### Exercise: setting the uniaxial stress of Hf2TiTaSi4 (Pmmm) by changing the strain along [100] under uniaxial stress

In this exercise, we look for the strain along [100] under uniaxial stress at which Hf2TiTaSi4 (Pmmm) has a uniaxial stress of −1.27 GPa, to within 0.30 GPa. The calculations use r2SCAN in VASP 6.6.1. The available runs cover -1.5, -0.75, +0.75 and +1.5 %, and no other settings.

Our first run is at +0.75 %. The result is 1.23 GPa. So far the value is too high. Since more stretching needs more tensile stress, the next run uses −1.5 %, which gives −2.63 GPa. A linear estimate based on the last two runs points to about −0.71 %. We take the nearest available setting, −0.75 %, which gives −1.29 GPa. The result is within the tolerance, and the search is finished after three runs.